At which strain along [0001] under uniaxial stress does CrSi2 (P6_222) have a maximum zone-centre phonon frequency without LO shift of 480 cm⁻¹? A deviation of up to 1 cm⁻¹ is accepted. The search uses PBEsol calculations run in VASP. Runs are possible only at the following settings: -1, -0.5, 0, +0.5 and +1 %.

The first run is made at 0 %. It gives 483 cm⁻¹. This is above the target. A second point is needed to see the trend. It is taken at −1 % and gives 491 cm⁻¹.

A straight line through the last two runs reaches the target at about +0.38 %. The nearest available setting is +0.5 %. It gives 480 cm⁻¹. The condition is fulfilled. No further runs are needed.

The table that follows records each run of the procedure above in its order of execution.

```
strain (%)  max. phonon at Γ, no LO shift (cm⁻¹)
0                                            483
−1                                           491
0.5                                          480
```